Using VASP with PBEsol, runs at several values of the pressure are made until the volume per atom of W3MoO12 (Cm) is within 0.030 Å³ of 13.250 Å³. Runs are available only at the following settings: 0, 2.5, 5, 7.5 and 10 GPa.

Starting at 0 GPa, the calculation gives 13.956 Å³. Going to 2.5 GPa is the natural next step, because the value is too high and pressure lowers the volume per atom. The run at 2.5 GPa gives 13.756 Å³.

A linear estimate from the last two runs points to about 8.8 GPa. The run is made at 10 GPa, the nearest available setting, and yields 13.260 Å³. That is within the tolerance of the target, so the search ends after three runs in total.